**Selection of a crystal with a specified change in volume per atom from indium-doped crystals**

The question addressed was which of 10 indium-doped crystals attains a change in volume per atom of −1.51 %, within 0.10 %. The change in volume per atom was calculated successively for single candidates, using PET-OMAD-S with UPET.

The distance to the site's neighbours of each candidate is known from earlier calculations and is listed below.

| candidate | crystal structure | defect | mean distance to neighbours (Å) |
|---|---|---|---|
| TiCd2SnO6 | R3 | In-doped, cell of 40 atoms | 2.2145 |
| MgCdTeS | R3m | In-doped, cell of 28 atoms | 2.6325 |
| CdF2 | fluorite | In-doped, cell of 24 atoms | 2.2261 |
| Si7SnC8 | F-43m | In-doped, cell of 32 atoms | 2.1548 |
| Ge | P4_32_12 | In-doped, cell of 24 atoms | 2.6549 |
| SiGe | Pm | In-doped, cell of 32 atoms | 2.5606 |
| AlGeP | P3m1 | In-doped, cell of 24 atoms | 2.5675 |
| Pb6SeS5 | P2/m | In-doped, cell of 24 atoms | 2.7506 |
| Mg3Zn2O5 | I4/mmm | In-doped, cell of 50 atoms | 2.1730 |
| Zn3Ga2Se6 | R3 | In-doped, cell of 33 atoms | 2.5988 |

For indium-doped crystals, it was found earlier that the change in volume per atom is mostly smaller where the distance to the site's neighbours is larger. This trend is used in selecting candidates.

The calculations began with In-doped CdF2, whose change in volume per atom came out as −0.04 %. Since the last result was too high, a candidate with a larger distance to the site's neighbours was taken. For In-doped AlGeP (2.5675 Å), 2.05 % was obtained. The result for In-doped AlGeP moved away from the target, contrary to the rule of thumb. The distance to the site's neighbours is therefore not the only factor, and the search was continued. A result above the target was obtained, so In-doped Pb6SeS5 was selected, having a larger distance to the site's neighbours of 2.7506 Å. The calculation gave −1.55 %. The target of −1.51 % is thus met within the tolerance, and the search is concluded after three runs.